Which pressure gives ZrNi2Si2 (I4/mmm) the wanted mean nearest-neighbour distance

Calculations with LDA in ABINIT 10.8.3 determine at which pressure the mean nearest-neighbour distance of ZrNi2Si2 (I4/mmm) reaches 2.333 Å, to within 0.001 Å. Calculations are available only at 0, 2.5, 5 and 7.5 GPa.

Run one, at 7.5 GPa: 2.325 Å. It is known that pressure usually brings the atoms closer together. The value so far is too low, so the search continues with 5 GPa, which yields 2.333 Å. That result meets the target of 2.333 Å within the tolerance. The search stops after two runs.